Calculations with r2SCAN in GPAW were used to find which of 11 crystals that contain hafnium has a band gap of 1.1 eV, within 0.1 eV. We calculated one candidate at a time.

Each candidate is listed below with its known mean atomic mass.

```
candidate   structure  mean atomic mass (u)
Zr3HfSe8         C2/m                    90
Hf2NiPtGe2      P-4m2                   126
Hf2TaIrO8        Cmm2                    72
ZrHf2SiO8          P2                    50
Hf5NbN6          C2/m                    89
Hf4TiNbN6        P3m1                    78
HfNbAlC         P-6m2                    78
HfGa2Ag        P4/mmm                   106
Hf2SiSnO8          Pm                    53
Hf2Ta3C5         C2/m                    96
Hf2TiO6          Immm                    56
```

Among crystals that contain hafnium, a higher mean atomic mass mostly goes with a smaller band gap, according to earlier results. We use this to guide the search.

1. The first calculation, for Zr3HfSe8, gave 0.6 eV.
2. The last result fell short of the target. We therefore moved to a lower mean atomic mass and calculated Hf4TiNbN6 (78 u), obtaining 0.0 eV.
3. With Hf4TiNbN6, the result moved away from the target. This shows that the mean atomic mass is not the whole story. To raise the result, the next candidate needed a lower mean atomic mass. Hf2TiO6, with 56 u, gave 2.1 eV.
4. A linear estimate from the last two results places the target near a mean atomic mass of 66 u. The closest remaining candidate is Hf2TaIrO8 (72 u), which gave 1.1 eV.

It is therefore the crystal that was looked for. The search required four runs.